# Finding the share of Pb replaced by Sn that gives PbSe (rock salt) a chosen volume per atom

At what share of Pb replaced by Sn is the volume per atom of PbSe (rock salt) equal to 29.35 Å³, within 0.10 Å³? MACE-MPA-0 calculations in MACE 0.3.16 give the answer. The search is limited to 0, 25, 50, 75 and 100 %, as runs at other settings are not possible.

Starting at 0 % gives 30.22 Å³. Starting at the extreme setting left a value that is too high. Every remaining setting lies on one side. The next run uses 25 % and gives 29.60 Å³. The last step moved toward the target but fell short. A run further on, at 75 %, gives 28.30 Å³. The target sits between the runs at 25 % and 75 %, so the next run is at 50 %, with 28.96 Å³. The search ends without a match. The target of 29.35 Å³ falls between the results for 25 % and 50 %, which are adjacent settings, and both miss the tolerance. 25 % comes closest at 29.60 Å³. Linear interpolation puts the target near 35 %.